### Searching among crystals that contain gallium for a chosen band gap

Among 9 crystals that contain gallium, we look for one whose band gap is 3.13 eV, to within 0.10 eV. Each candidate is calculated separately with LDA, using VASP. Each candidate comes with a known mean atomic mass, listed here.

```
candidate             mean atomic mass (u)
GaAs (zinc blende)                    72.3
LiGaCdPt (F-43m)                      96.0
Al2Ga4Sb3P3 (Pmm2)                    65.9
MgAl2Ga2CdO8 (Imm2)                   32.7
Ba2GaInO4F2 (I4/mmm)                  56.1
AlGa2P3 (Cm)                          43.2
GaAuTe2 (P3m1)                       130.5
VGaO4 (Cmcm)                          30.8
Al3Ga3WO12 (R3)                       35.0
```

For crystals that contain gallium, earlier results suggest a simple trend: the mean atomic mass and the band gap tend to move in opposite directions, so a higher mean atomic mass mostly means a smaller band gap. We let this trend guide the search. Our starting candidate is GaAs. Its band gap turns out to be 0.51 eV. This is too low, so we turn to a crystal with a lower mean atomic mass: VGaO4, whose mean atomic mass is 30.8 u. It gives 3.15 eV. The result lies within the tolerance, which makes this the crystal sought. No further candidates need to be checked.